A target formation energy among crystals that contain silver

We have 16 crystals that contain silver and want one with a formation energy of −0.34 eV/atom, give or take 0.05 eV/atom. The formation energy is obtained from HSE06 calculations in the unnamed code, for one candidate after another. As a guide, the following table lists the mean atomic mass of each candidate, which is known beforehand.

```
candidate           mean atomic mass (u)
CdAg2GeTe4 (I-42m)                   114
TlAgSe2 (I-42d)                      118
AlGaAg2S4 (P3m1)                      55
AgPd (WC type)                       107
NiCuAg2Sn4 (C2/m)                    102
Ag2HgSnSe4 (I-42m)                   106
La2CuAg (P4/mmm)                     112
In3Ag5 (Amm2)                        110
InAgS2 (I-42d)                        72
CdAg2SnTe3S (Cc)                     108
MgAg2SiSe4 (I-42m)                    73
AgAsSeS (R3m)                         73
Sr2AgSbO6 (I4/m)                      50
In3Ag3TeSe5 (Cm)                      99
Sr2AgPt (R3m)                        120
GaAgO2 (R-3m)                         52
```

We choose with a rule drawn from earlier results for crystals that contain silver: a higher mean atomic mass mostly means a higher formation energy.

We calculate GaAgO2 first and obtain −1.28 eV/atom. Since this falls short, we choose a candidate with a higher mean atomic mass, namely Ag2HgSnSe4 (106 u). Its result is −0.34 eV/atom. That matches −0.34 eV/atom within the tolerance, so this crystal is the one sought, found after two runs.